The aim of this part is to find the strain along [001] under uniaxial stress at which the uniaxial stress of Mo (bcc) reaches 5.53 GPa, to within 1.00 GPa, using r2SCAN calculations in GPAW. Only the settings -2.4, -1.2, +1.2 and +2.4 % were available for the runs.

Starting at −2.4 %, the calculation returns −10.79 GPa. Physics gives a clear hint here: more stretching needs more tensile stress. With the value too low, the next setting to try was +1.2 %, and it produced 4.96 GPa. This value is sufficiently close to the target, and so no further runs were needed.